This study seeks the biaxial strain in the (0001) plane that brings the density of Ti3Co3SiGe2 (P-6) to 6.866 g/cm³, within 0.010 g/cm³, by means of PBE calculations with CP2K. Calculations could be carried out only at -2, -1, 0, +1 and +2 %.

We begin at 0 %, which gives 6.724 g/cm³.

The current value is too low. As stretching a crystal usually lowers its density, the appropriate next setting is -2 %, for which the calculation returned 6.870 g/cm³.

The result agrees with the target of 6.866 g/cm³ within the tolerance, which concludes the search.

Between the runs, a value of exactly 6.866 g/cm³ is expected near -1.95 %.